Target: a density of 8.257 g/cm³ for FeCo (CsCl type), within 0.020 g/cm³. The setting varied is biaxial strain in the (110) plane, and each run is carried out with PBEsol in GPAW 26.7.0. The permitted settings are fixed at 0, +1.5, +3 and +4.5 %, and no other values can be requested.

We start at 0 %, which gives 8.580 g/cm³.

Because stretching a crystal usually lowers its density and the current value is too high, the workflow selects +1.5 % as the next setting. It returns 8.417 g/cm³.

Drawing a straight line through the two most recent points suggests about +3.0 %. The closest setting that can be used is +3 %, yielding 8.266 g/cm³.

This meets the target of 8.257 g/cm³ within the tolerance, which concludes the search.